Matching a required volume per atom of ZnTe (zinc blende) through the pressure

I wanted to know at which pressure the volume per atom of ZnTe (zinc blende) would come to 26.744 Å³, within 0.040 Å³. This was worked out with bond-order calculations in LAMMPS. Calculations could be done only for the settings 0, 0.5, 1, 1.5 and 2 GPa, and no values between or beyond these were available.

The first run, at 0 GPa, gave 27.391 Å³.

At this point the value was too high. From physics, pressure lowers the volume per atom. Following this, 0.5 GPa was run next and gave 27.162 Å³.

A linear estimate based on the last two runs gave about 1.41 GPa. The run at the nearest available setting, 1.5 GPa, gave 26.746 Å³.

This result was close enough to the target of 26.744 Å³, and the search was stopped after three runs.

Every calculation mentioned so far is shown in the table below, listed in the order in which it was run.

```
pressure (GPa)  volume per atom (Å³)
0                             27.391
0.5                           27.162
1.5                           26.746
```